# Screening point defects in crystals that contain rhodium for a crystal with a given substitution energy

We search 10 point defects in crystals that contain rhodium for a substitution energy of 1.909 eV, within 0.100 eV, running PET-OMAD-S in UPET for one candidate at a time. We start from the change in volume per atom of each candidate, known from earlier calculations:

```
candidate	crystal structure	defect	change in volume (%)
Rh2IrSn	I4/mmm	Ag-doped, cell of 32 atoms	0.598
Ca3Rh4Sn13	Pm-3n	Pb-doped, cell of 40 atoms	0.140
Rh3W	P6_3/mmc	Mo-doped, cell of 24 atoms	-0.111
Rh	fcc	Si-doped, cell of 27 atoms	-0.490
ScRh3B	Pm-3m	Al-doped, cell of 35 atoms	3.550
Rh3Sn2S2	R-3m	Bi-doped, cell of 28 atoms	2.064
LiRh2Si2	P4/mbm	Sb-doped, cell of 30 atoms	3.019
AlRh3	P6_3/mmc	Cd-doped, cell of 24 atoms	1.558
Hf3Rh3Si2Ge	P-6	As-doped, cell of 27 atoms	0.704
InRh	CsCl type	Cd-doped, cell of 32 atoms	-0.118
```

Earlier results for point defects in crystals that contain rhodium show that those with a larger change in volume per atom mostly have a higher substitution energy. We use this to guide the choice.

1. We start with As-doped Hf3Rh3Si2Ge. Its substitution energy comes out as 0.682 eV.
2. Because the result is too low, Bi-doped Rh3Sn2S2 is calculated next. Its change in volume per atom of 2.064 % is larger, and it yields 1.688 eV.
3. The result is below the target, which points to a crystal with a larger change in volume per atom. For Sb-doped LiRh2Si2, with a change in volume per atom of 3.019 %, the value obtained is 1.939 eV.

This is the crystal we were looking for, so the search ends here.